The question is at which thickness of a film with (0001) faces the work function of VSi2 (P6_222) comes to 4.415 eV to within 0.010 eV. It is answered by calculations with PBEsol in GPAW. Calculations can be carried out at the following settings only: 4.2, 6.3, 8.5 and 10.6 Å.

Run 1, at 6.3 Å, gives 4.207 eV. This is too low. As the direction is not yet known, a second run is made at 4.2 Å, giving 4.414 eV. This is within the tolerance, and the search ends.